Among 12 crystals of space group P1, the crystal with a Young's modulus of 72.2 GPa, within 7.0 GPa, was searched for by calculating candidates individually with SevenNet-0 in SevenNet 0.13.0. Values of formation energy for each candidate, taken from earlier calculations, are listed below.

| candidate | formation energy (eV/atom) |
|---|---|
| AlGa3Te2Se2S2 | -0.64 |
| MgZn2CdO4 | -1.61 |
| SiGeSnO6 | -1.95 |
| Mg4Si2GeSnN8 | -0.84 |
| Zr3HfO8 | -3.43 |
| AlGaInSb3 | -0.02 |
| Sc2AlGa4InO12 | -2.37 |
| Li2Al2Si3GeO12 | -2.64 |
| Hf2TiNbO8 | -3.14 |
| LiCuAgTeS3I | -0.37 |
| KNaGa2O4 | -1.75 |
| Na8TiSiO8 | -2.13 |

In previous work on crystals of space group P1, crystals with a higher formation energy were found for the most part to have a lower Young's modulus. This observation informed the order in which candidates were examined. Sc2AlGa4InO12 was calculated first, with a Young's modulus of 132.5 GPa. Since the value was too high, MgZn2CdO4 was calculated next, its formation energy of -1.61 eV/atom being higher. The result was 79.1 GPa. This crystal thus satisfies the target of 72.2 GPa and concludes the search.